**Search among chlorine-doped crystals for a given substitution energy**

A search is made among 10 chlorine-doped crystals for a substitution energy of 1.056 eV, within 0.080 eV. One candidate at a time is calculated, with r2SCAN in the unnamed plane-wave code.

Earlier calculations give the following values of distance to the site's neighbours for the candidates.

| candidate | crystal structure | defect | mean distance to neighbours (Å) |
|---|---|---|---|
| GaP | zinc blende | Cl-doped, cell of 32 atoms | 2.65 |
| ThGeTe | I4/mmm | Cl-doped, cell of 30 atoms | 3.51 |
| ZnCuO2 | P3m1 | Cl-doped, cell of 36 atoms | 2.39 |
| SiGeO4 | Cmmm | Cl-doped, cell of 24 atoms | 2.19 |
| MgCu2SiSe4 | Pmn2_1 | Cl-doped, cell of 32 atoms | 2.59 |
| La4Se3S | Pm-3m | Cl-doped, cell of 32 atoms | 3.18 |
| Ti4TaAl2C3 | R3m | Cl-doped, cell of 40 atoms | 2.29 |
| Cu4O3 | I4_1/amd | Cl-doped, cell of 28 atoms | 2.16 |
| Ga2S3 | Cc | Cl-doped, cell of 30 atoms | 2.34 |
| Na4SeSO8 | F222 | Cl-doped, cell of 28 atoms | 2.67 |

Earlier results for chlorine-doped crystals show that those with a larger distance to the site's neighbours mostly have a lower substitution energy. This was used to guide the choice.

For Cl-doped Na4SeSO8, taken first, the substitution energy is 1.612 eV.

Too high. Next comes Cl-doped La4Se3S, whose distance to the site's neighbours is larger (3.18 Å). Result: 1.027 eV.

This crystal matches the target, so the search is stopped. Total: two runs.